# Screening films with (110) faces for a target ionisation energy

The question here is which of 13 films with (110) faces has an ionisation energy of 4.5 eV, within 0.1 eV, where the ionisation energy is calculated with LDA in GPAW 26.7.0 one candidate at a time. The geometries were taken from an earlier relaxation with r2SCAN.

The table below collects the band gap for every candidate, taken from earlier calculations.

| candidate | crystal structure | film | band gap (eV) |
|---|---|---|---|
| SnC(110) | zinc blende | 7.2 Å, H-capped | 2.11 |
| Cs2PtH3F3(110) | Fmm2 | 12.4 Å | 2.26 |
| NaHS(110) | P2_1/m | 8.7 Å | 2.97 |
| TiO2(110) | rutile | 13.0 Å | 2.02 |
| InCuSe2(110) | I-42d | 6.1 Å | 0.71 |
| GaSb(110) | zinc blende | 13.0 Å | 0.36 |
| K2SiF6(110) | Fm-3m | 11.4 Å | 6.64 |
| Al3SbAs2(110) | – | 12 Å, Sb at the surface | 0.49 |
| CuI(110) | zinc blende | 19.0 Å | 1.27 |
| TlI(110) | CsCl type | 14.9 Å | 1.60 |
| HfO2(110) | I4_1/amd | 8.4 Å | 3.79 |
| TiCoBi(110) | half-Heusler | 10.5 Å | 0.21 |
| SiGe(110) | zinc blende | 9.9 Å, H-capped | 1.08 |

Since earlier results for films with (110) faces show that those with a larger band gap mostly have a higher ionisation energy, we let the band gap guide which candidate comes next. Starting with Al3SbAs2(110), the ionisation energy is 4.8 eV. The target lies below this value. The next crystal should have a smaller band gap, and TiCoBi(110), at 0.21 eV, is chosen. Its result is 4.5 eV. This is the crystal we were looking for, so the search ends here, after two runs.